Which of 8 crystals of space group R3 has a Debye temperature of 511 K, within 20 K? We calculate the Debye temperature with PET-OMat-S in UPET, one candidate at a time.

Earlier calculations give the volume per atom of each candidate. Here they are.

| candidate | volume per atom (Å³) |
|---|---|
| FeRe3Si4 | 13.28 |
| Pd4Se3S5 | 18.72 |
| ZrMn2SnO6 | 12.43 |
| Co3PdSi4 | 11.69 |
| CrCuGe2O6 | 10.28 |
| B6PN5 | 6.89 |
| In6NiCu2Ag3Au3 | 19.98 |
| TiIn3O6 | 12.85 |

Earlier results give us a rule of thumb for crystals of space group R3. When the volume per atom is larger, the Debye temperature is mostly lower. This guides which candidate we try.

We begin with CrCuGe2O6 and get 569 K. Too high. The next candidate should have a larger volume per atom. We choose ZrMn2SnO6, whose volume per atom is 12.43 Å³, and get 513 K. That is close enough to 511 K. This crystal is the one we wanted.